The question is which of 9 crystals of the CdI2 type has a maximum zone-centre phonon frequency without LO shift of 289.78 cm⁻¹, within 10.00 cm⁻¹. The maximum zone-centre phonon frequency without LO shift is calculated with r2SCAN in GPAW, one candidate at a time. Below is the mean nearest-neighbour distance of each candidate, taken from earlier calculations.

```
candidate	mean nearest-neighbour distance (Å)
Ta2C	2.19
Al2In	2.88
Al2Co	2.46
Al2Ni	2.46
PdTe2	2.72
Co2Pd	2.49
NbMo2	2.76
WMo2	2.73
Nb2C	2.20
```

Earlier results for crystals of the CdI2 type show that those with a larger mean nearest-neighbour distance mostly have a lower maximum zone-centre phonon frequency without LO shift. I used this to choose the candidates. The first candidate is WMo2, with a maximum zone-centre phonon frequency without LO shift of 240.89 cm⁻¹. Too low. I moved to a smaller mean nearest-neighbour distance with PdTe2 (2.72 Å), which gives 177.67 cm⁻¹. Against the rule of thumb, PdTe2 moved the value away from the target. The mean nearest-neighbour distance evidently does not decide alone. I continued from there. Since the value is too low, the next choice is Al2Co, whose mean nearest-neighbour distance is smaller at 2.46 Å. The result is 357.87 cm⁻¹. A straight line through the last two results puts the target at a mean nearest-neighbour distance of about 2.56 Å. Of those left, Co2Pd comes nearest (2.49 Å), and it gives 286.92 cm⁻¹. This is the crystal I was looking for, so the search ends here.